Which of 12 crystals that contain magnesium has an effective hole mass of 3.199 mₑ, within 0.090 mₑ? The effective hole mass is calculated with RPBE in SIESTA, one candidate at a time. Geometries come from a prior relaxation with PBEsol.

Earlier calculations give the following values of band gap for the candidates:

```
candidate    structure  band gap (eV)
MgZn3CdSe5         R3m          1.395
MgZn3CdS5          R3m          2.120
MgZnSiSnO6          R3          3.049
MgCd3Se3S          R3m          1.277
MgSnO3             R-3          2.878
MgZnGeSnO6          R3          2.559
MgZn3CdTe5         R3m          1.384
MgAlInO4           R3m          2.744
MgTa2O6       P4_2/mnm          2.898
Mg4Cd4Te7Se       P3m1          1.512
MgCdGeSnO6          R3          1.679
MgCd3Hg3Te7        R3m          0.421
```

The choice is guided by earlier results for crystals that contain magnesium: where the band gap is larger, the effective hole mass is mostly larger as well.

MgSnO3 comes first and gives 1.937 mₑ. The result is too low, so MgZnSiSnO6 follows, with a larger band gap of 3.049 eV. It yields 3.175 mₑ. The result is within the tolerance, and this crystal is the one sought.